# Finding the strain along [0001] under uniaxial stress that gives C (P6_3/mmc) a target band gap

Target: a band gap of 4.57 eV for C (P6_3/mmc), within 0.01 eV. I vary the strain along [0001] under uniaxial stress and calculate with WC, using FLEUR. Structural relaxation was done separately, with PBEsol. Only -0.8, 0, +0.8 and +1.6 % can be computed, so I stay with those.

The first run, at +0.8 %, gives 4.53 eV. Too low. One run does not show which way to go, so I try -0.8 %. It gives 4.41 eV. Drawing a straight line through the last two results, I expect the target at about +1.33 %. At +1.6 %, the nearest setting, the result is 4.57 eV. This is close enough to 4.57 eV. The search ends after three runs.